Out of 16 crystals that contain nitrogen, the aim was to find one with a density of 15.513 g/cm³, allowing 0.300 g/cm³. Candidates were calculated one after another with PET-OMat-S in UPET.

The mean atomic mass of each candidate was already known and was listed in the table below.

```
candidate,mean atomic mass (u)
SiGe5N8 (Pm),35.95
ZrTiN2 (Cm),41.78
Al2GaBN4 (I-42m),23.82
BaCeNCl3 (Ima2),66.30
Mo8N5 (P-4m2),64.43
Ti5SnN6 (C2/m),36.84
In5As4N (I-4m2),88.78
Ta2Nb3CN4 (Amm2),70.87
MoN (NiAs type),54.98
YAlInN3 (P4mm),45.45
TaNb2N3 (P2/m),68.13
GaIn2BN4 (P3m1),45.78
Y2ScAl2GaN6 (C2),35.87
Zr2NbN3 (Cmmm),52.90
Ta2W3N5 (P-6m2),98.35
Zr2HfVN4 (C2/m),58.49
```

The choice was guided by earlier results for crystals that contain nitrogen: among them, a higher mean atomic mass mostly came with a higher density. The search started with ZrTiN2. Its density was 6.303 g/cm³. The value lay below the target, so the search moved to a higher mean atomic mass. For Ta2W3N5, with 98.35 u, the calculation gave 15.381 g/cm³. This crystal met the target within the tolerance, and the search ended after two runs.